The aim is to find the biaxial strain in the (100) plane at which K2NbSbO6 (Pmm2) has a minimum direct gap of 4.360 eV, within 0.020 eV. The runs were made with PBE0@PBE in GPAW 26.7.0. All structures used here had first been relaxed with PBEsol. Calculations can be run only at the settings -3, -2, -1 and 0 %, so the answer has to be taken from among these values.

Starting at 0 %, the calculation gives 3.862 eV.

A result below the target from the first run, made at an extreme setting, leaves only one side of the range to explore. The search therefore moves to -1 %, where the value is 3.969 eV.

The last step went the right way but not far enough, so the next run is at -2 %, further on. It gives 4.117 eV.

Following a straight line through the last two runs, the target lies near -3.6 %. The next run uses -3 %, the nearest setting, and gives 4.358 eV.

This is close enough to the target to fall within the tolerance, and the search finishes with four runs.